Biaxial strain in the (001) plane and the density of KLaTi2O6 (Amm2)

At which biaxial strain in the (001) plane does the density of KLaTi2O6 (Amm2) reach 5.133 g/cm³, within 0.010 g/cm³? Calculations with PBEsol in VASP 6.6.1 answer this. The available settings are -2, -1, 0, +1 and +2 %. No others can be used.

A first run at 0 % gives 5.207 g/cm³. The current result is too high. Because stretching a crystal usually lowers its density, the search turned to +2 %, which gave 5.068 g/cm³. The last two runs define a straight line. It meets the target near +1.1 %. The nearest setting we can use is +1 %, which gives 5.138 g/cm³. This is within the tolerance, and the search ends.